Goal: find the biaxial strain in the (0001) plane at which InAlN2 (P3m1) has a minimum optical phonon frequency of 138.2 cm⁻¹, give or take 0.5 cm⁻¹. Method: PBE in VASP 6.6.1. The settings we could run are -2, -1, 0, +1 and +2 %. Nothing in between was computed.

Run 1 at 0 % comes out at 144.4 cm⁻¹. Above target. To see which way to go, the next run is at +2 %, with 148.9 cm⁻¹.

The last two runs, joined by a straight line, hit the target at roughly -2.8 %. -2 % is the nearest setting I can use, and it gives 138.2 cm⁻¹. This one is inside the tolerance, and the search ends with three runs.